Using VASP 6.6.1 with r2SCAN+rVV10, the search determines the pressure at which the mean nearest-neighbour distance of Ca2GeSnF8 (P4mm) equals 2.1554 Å, within a tolerance of 0.0009 Å. The available settings are 0, 1, 2, 3 and 4 GPa, and runs at any other setting are not possible.

The first run, at 4 GPa, gives 2.1429 Å. The value obtained so far is too low. Because pressure usually brings the atoms closer together, the search moves to 3 GPa, which gives 2.1471 Å. Following a straight line through the previous two runs, the target should lie near 1.0 GPa. The nearest setting that can be used is 1 GPa, and it yields 2.1559 Å. This meets the target within the allowed tolerance, and the search ends with three runs in total.